The question here is at which biaxial strain in the (0001) plane the density of CaAl2Si2 (P-3m1) reaches 2.35 g/cm³, within 0.01 g/cm³. I answered it with PBEsol calculations in SIESTA 5.4.2. I could run the calculations only at the following settings: 0, +1, +2 and +3 %.

The first run, at 0 %, gave 2.42 g/cm³. The last result was too high, and because stretching a crystal usually lowers its density, the following run used +1 %. It returned 2.38 g/cm³. A linear estimate from the last two results puts the target near +1.7 %. I used the closest available setting, +2 %, which gave 2.35 g/cm³. With this value inside the tolerance, I ended the search, having made three runs.